A worked search: bulk modulus across crystals that contain carbon

We have 17 crystals that contain carbon. We want one with a bulk modulus of 197 GPa, give or take 10 GPa. Each candidate is calculated in turn, using MACE-MPA-0 in MACE 0.3.16.

Each candidate's formation energy is known from earlier calculations. The table lists them.

```
candidate     structure  formation energy (eV/atom)
VSi4C5             Imm2                      -0.111
Li6CS             P-6m2                      -0.296
Al6C3O2            R-3m                      -0.760
Ti3Ta3Al2C4       P-3m1                      -0.721
ZrNbWC3            P3m1                      -0.460
Zr6CN5             Cmmm                      -1.643
Hf3MoC2N2          P4mm                      -1.090
Ge7C                 Cm                       0.280
Mn6SiGeC2        P4/mmm                      -0.167
HfNb2CN2           I4mm                      -1.172
La4Zn8As3PC4       I4mm                      -0.245
TiTaNb2C3           R3m                      -0.623
TaNbCrC3           P3m1                      -0.358
Ta3Nb3B4C2        P-3m1                      -0.614
Mg2Co3Cu3C2       P-4m2                       0.098
NbWC               P3m1                      -0.296
Ti2MnCN2           P3m1                      -1.061
```

Among crystals that contain carbon, a higher formation energy mostly goes with a lower bulk modulus. This guides our choice.

1. Candidate one is Ge7C, with a result of 71 GPa.
2. Since the value is too low, a crystal with a lower formation energy is chosen next. This is ZrNbWC3, with -0.460 eV/atom, and it gives 334 GPa.
3. Draw a straight line through the last two results. It puts the target at a formation energy of about -0.075 eV/atom. Of the candidates left, VSi4C5 comes nearest, at -0.111 eV/atom. It gives 194 GPa.

We have found the crystal we were looking for. The search is over.